### Lattice parameter c of MoP (WC type) as a function of pressure

For MoP (WC type), the pressure is varied until the calculated lattice parameter c equals 3.177 Å within 0.001 Å. All runs use PBE in ABINIT. Calculations are available only at the following settings: 0, 2, 4, 6 and 8 GPa.

The first run, at 4 GPa, gives 3.187 Å. With the result too high, the next setting is chosen on the side indicated by physics: pressure usually shortens the lattice parameters. The run at 6 GPa returns 3.182 Å. From a straight line through the previous two points, the target should be reached at roughly 8.0 GPa. The next run, at 8 GPa, gives 3.177 Å. The result is close enough to the target, and the search stops after three runs.